Locating the thickness of a film with (010) faces that yields a desired mean nearest-neighbour distance for Hf4CN (Cmmm)

At which thickness of a film with (010) faces does the mean nearest-neighbour distance of Hf4CN (Cmmm) reach 2.2096 Å, within 0.0010 Å? We answer this with PBEsol calculations in VASP 6.6.1. Runs can be carried out only at 3.8, 7.5, 11.3 and 15.1 Å, with no intermediate settings.

The search begins at 15.1 Å, with a result of 2.2171 Å.

The first run used a setting at one end of the available range and gave a value above the target, so only settings on one side remain. The next run, at 7.5 Å, gives 2.2092 Å.

This value falls inside the tolerance, which concludes the search.